Which of 12 crystals that contain zirconium has a formation energy of -3.51 eV/atom, within 0.10 eV/atom? The formation energy is calculated with PBE in CP2K for one candidate at a time. Listed below is the mean nearest-neighbour distance of each candidate, taken from earlier calculations.

\begin{tabular}{lrr}
\hline
candidate & structure & mean nearest-neighbour distance (Å) \\
\hline
ZrTiPd2Sn2 & P-4m2 & 2.736 \\
ZrTiSi4 & Amm2 & 2.547 \\
ZrHfS3O & Amm2 & 2.327 \\
ZrGe & rock salt & 2.746 \\
ZrTaSi4 & F222 & 2.604 \\
K2ZrAlBO6 & R3m & 1.830 \\
ZrHfO4 & Cmmm & 2.090 \\
ZrHf2SnO8 & P1 & 2.053 \\
ZrPbBiN & P3m1 & 2.521 \\
ZrZn3 & Fm-3m & 2.780 \\
ZrTa & P-3m1 & 2.993 \\
ZrSi4Ge5 & I-4m2 & 2.456 \\
\hline
\end{tabular}

For crystals that contain zirconium, earlier results indicate that the formation energy is mostly higher where the mean nearest-neighbour distance is larger. The search uses this as a guide.

For ZrTa, the first candidate, the result is 0.25 eV/atom.

With the result above the target, ZrHfO4 is chosen for its smaller mean nearest-neighbour distance of 2.090 Å. It gives -3.49 eV/atom.

The crystal thus meets the target within the tolerance, and the search ended.